The task is to find, among 13 crystals that contain gallium, a crystal whose minimum direct gap is 2.254 eV, allowing a deviation of 0.100 eV. We calculate the candidates one after another with LDA in SIESTA. The following table gives the mean nearest-neighbour distance for every candidate. These values were obtained in earlier calculations.

| candidate | mean nearest-neighbour distance (Å) |
|---|---|
| NbGaO4 (C2/m) | 1.881 |
| Al3Ga2AsP4 (R3m) | 2.363 |
| Al3Ga3As5N (Pmm2) | 2.344 |
| Ga2AsP (Cm) | 2.370 |
| LiGaTe2 (I-42d) | 2.636 |
| Y3Sc2Ga3N8 (Cm) | 2.039 |
| AlGaO3 (R-3) | 1.869 |
| Mg3Ga2Cl2O5 (I4/mmm) | 2.122 |
| AlGa5As2P4 (Cm) | 2.362 |
| GaSe (P-6m2) | 2.438 |
| Al4GaN5 (Imm2) | 1.882 |
| Ga2InN3 (P-3m1) | 2.151 |
| Al3GaO6 (R3) | 1.857 |

Earlier results for crystals that contain gallium show that those with a larger mean nearest-neighbour distance mostly have a smaller minimum direct gap. We use this trend to guide our choice. A first calculation is made for Al3Ga2AsP4. The result is 1.610 eV. This is too low, so we next choose a crystal with a smaller mean nearest-neighbour distance: Al3Ga3As5N, whose mean nearest-neighbour distance is 2.344 Å. It gives 0.669 eV. Here the rule of thumb fails: the result for Al3Ga3As5N is further from the target. The mean nearest-neighbour distance is a useful guide, but not a complete one. We are below the target, so we look for a smaller mean nearest-neighbour distance. The choice falls on Mg3Ga2Cl2O5, with 2.122 Å, which gives 2.251 eV. With this result we have found the crystal we were looking for, and no further candidates need to be examined.